Selecting from crystals that contain arsenic by minimum direct gap

This workflow searches 11 crystals that contain arsenic for one whose minimum direct gap equals 2.66 eV to within 0.06 eV, calculating candidates one after another with PBE in the unnamed code. As a starting point, the workflow draws on earlier calculations of the volume per atom, listed here for every candidate.

| candidate | volume per atom (Å³) |
|---|---|
| GaCuAsCl (I2_12_12_1) | 23.196 |
| Ga6AsP5 (Cm) | 21.511 |
| AlInAsP (R3m) | 24.914 |
| Al2B2AsP3 (Amm2) | 16.615 |
| Ga5AsP4 (R3m) | 21.407 |
| OsAs2 (Pnnm) | 17.391 |
| AlIn3As2P2 (Amm2) | 26.370 |
| In6AsP5 (Cm) | 27.253 |
| B6As (R-3m) | 9.308 |
| AuAsO2 (R-3m) | 14.847 |
| AlGaBAs3 (P3m1) | 20.334 |

For crystals that contain arsenic, a larger volume per atom has mostly been found together with a smaller minimum direct gap in earlier results. The search uses this to decide which candidate to calculate next.

1. Beginning with AuAsO2, the workflow obtains a minimum direct gap of 1.68 eV.
2. With the last result too low, B6As is chosen next for its smaller volume per atom of 9.308 Å³. Its calculation gives 2.65 eV.

Since the result lies within the tolerance around the target of 2.66 eV, this crystal is the one sought, and the search is complete.